# Finding a crystal with a wanted formation energy among crystals of two elements

The aim is to find, among 10 crystals of two elements, a crystal whose formation energy is -1.70 eV/atom within 0.08 eV/atom. Each candidate is calculated in turn with rSCAN in VASP. The mean atomic mass of each candidate is already known:

| candidate | mean atomic mass (u) |
|---|---|
| W3Mo (R-3m) | 161.87 |
| HfTa (P-3m1) | 179.72 |
| MgSe (zinc blende) | 51.64 |
| SiO2 (fluorite) | 20.03 |
| ScN (P6_3/mmc) | 29.48 |
| Ag3Au (Cu3Au type) | 130.15 |
| SiC (zinc blende) | 20.05 |
| GaAs (zinc blende) | 72.32 |
| SnO2 (rutile) | 50.24 |
| NbN (WC type) | 53.46 |

For crystals of two elements, earlier results show that the formation energy is mostly higher when the mean atomic mass is higher, so the next candidate is chosen with that in mind.

1. The first candidate is Ag3Au, and its formation energy comes out as -0.06 eV/atom.
2. The result is too high. Next is SiC, whose mean atomic mass is lower at 20.05 u, and it gives -0.36 eV/atom.
3. That is too high, so a crystal with a lower mean atomic mass comes next: SiO2, with 20.03 u. It gives -1.74 eV/atom.

Its result matches the target of -1.70 eV/atom within the tolerance, and the search stops after three runs.